### Selection of films with (110) faces by ionisation energy

Which of 10 films with (110) faces has an ionisation energy of 5.00 eV, within a tolerance of 0.10 eV? To answer this, the ionisation energy is computed for each candidate in turn with PBEsol in the unnamed plane-wave code. For each candidate the mean nearest-neighbour distance is known from prior calculations, as set out below.

| candidate | crystal structure | film | mean nearest-neighbour distance (Å) |
|---|---|---|---|
| SnO2(110) | Pbcn | 11.0 Å | 2.02 |
| ThSiO4(110) | I4_1/amd | 7.6 Å | 1.76 |
| LaBiTe2O(110) | P4/nmm | 8.5 Å | 2.63 |
| Na2PS3(110) | C2/m | 11.1 Å | 2.28 |
| GeO2(110) | rutile | 15.7 Å | 1.86 |
| InAs(110) | zinc blende | 10.8 Å | 2.62 |
| PtSnTe4(110) | Imma | 5.7 Å | 2.64 |
| HfO2(110) | Pca2_1 | 7.2 Å | 2.01 |
| In2Ge2O7(110) | C2/m | 10.5 Å | 1.83 |
| AlN(110) | zinc blende | 15.5 Å | 1.87 |

Among films with (110) faces, previous calculations indicate that a larger mean nearest-neighbour distance generally accompanies a lower ionisation energy. The search is directed accordingly.

Starting with SnO2(110), the calculated ionisation energy amounts to 7.22 eV.

Since the value exceeds the target, the search turns to a crystal with a larger mean nearest-neighbour distance, namely PtSnTe4(110) (2.64 Å). The result is 4.89 eV.

A straight line through the last two results places the target at a mean nearest-neighbour distance of about 2.61 Å. Among the remaining candidates, InAs(110) comes nearest, with 2.62 Å, and gives 4.87 eV.

Against the expectation from the rule of thumb, InAs(110) gives a value further from the target. The mean nearest-neighbour distance is therefore not the sole factor, and the search proceeds. Since the value falls short of the target, the search turns to a crystal with a smaller mean nearest-neighbour distance, namely Na2PS3(110) (2.28 Å). The result is 4.98 eV.

The value lies within the tolerance of the target, and the crystal sought has been identified after four runs.